Crystals that contain lithium: screening for a given effective hole mass

Goal: find which of 8 crystals that contain lithium comes to an effective hole mass of 0.86 mₑ, within 0.04 mₑ. I ran r2SCAN in GPAW, one candidate after another. All structures come from an earlier relaxation with PBEsol.

Earlier calculations already give the band gap for all candidates. Here they are:

| candidate | band gap (eV) |
|---|---|
| BaLiGaP2 (I-4m2) | 0.69 |
| Li5AsO (F-43m) | 0.90 |
| LiGaS2 (I-42d) | 3.70 |
| Li5PO (F-43m) | 1.16 |
| Li3AlGaInO6 (Cm) | 4.05 |
| Li4I3Br (Pm-3m) | 4.90 |
| Li2HgSiTeSe3 (Cm) | 1.35 |
| LiAlO2 (P4_12_12) | 5.46 |

Earlier results for crystals that contain lithium show that those with a larger band gap mostly have a larger effective hole mass. I used this to guide the choice.

The search starts at LiAlO2, whose effective hole mass is 2.57 mₑ.

Since the result is above the target, I picked Li5AsO, with a smaller band gap of 0.90 eV. Its result is 0.32 mₑ.

To bring the value up I chose Li5PO, with a larger band gap (1.16 eV). It gives 0.41 mₑ.

Below the target, so I went to a larger band gap. Li2HgSiTeSe3 (1.35 eV) gives 0.89 mₑ.

This crystal is the match, and the search is finished after four runs.